This search concerns Si4Ge3SnC2 (Cm): which strain along [001] under uniaxial stress brings its mean nearest-neighbour distance to 2.0860 Å, within 0.0006 Å? Each run is a calculation with GFN1-xTB in tblite. Calculations are possible at -2, -1, 0, +1 and +2 % and at no other settings.

A first run is made at 0 %. It gives 2.0930 Å.

As stretching a crystal usually moves its atoms apart, and the present result is too high, the setting -2 % lies on the appropriate side. Its run gives 2.0863 Å. Since this is within the tolerance, the search is closed, having taken two runs in total.